Exercise: which of 12 crystals that contain iron has a mean nearest-neighbour distance of 1.947 Å, within 0.020 Å? The mean nearest-neighbour distance is calculated with PBEsol in VASP 6.6.1, one candidate at a time. Each candidate's mean atomic mass is available from the start:

| candidate | structure | mean atomic mass (u) |
|---|---|---|
| Fe3CoB4 | Pmn2_1 | 33.7 |
| Ti3Fe6Sn2C | P-3m1 | 60.7 |
| CrFeOs2Sb6As2 | Cm | 114.1 |
| AlFe2Co4Ge | P4/nmm | 55.9 |
| MnFe2Ni5Pt4 | Pmmm | 103.4 |
| AlInFe4B4 | Cmmm | 40.8 |
| FeCuSn2O6 | R3 | 45.3 |
| Fe3Ni2Pt | P3m1 | 80.0 |
| YNbFe4 | F-43m | 67.5 |
| Mn2Fe3Ni3Pd2 | P4mm | 66.6 |
| FeMo2B2 | P4/mbm | 53.9 |
| VFe | CsCl type | 53.4 |

For crystals that contain iron, earlier results show that those with a higher mean atomic mass mostly have a larger mean nearest-neighbour distance, so the choice follows mean atomic mass. The search begins with CrFeOs2Sb6As2, giving 2.514 Å. To bring the value down, we choose a lower mean atomic mass. AlFe2Co4Ge has 55.9 u and gives 2.430 Å. This is too high, so a crystal with a lower mean atomic mass comes next: Fe3CoB4, with a mean atomic mass of 33.7 u. It gives 1.951 Å. This is the one looked for. It agrees with 1.947 Å within the tolerance.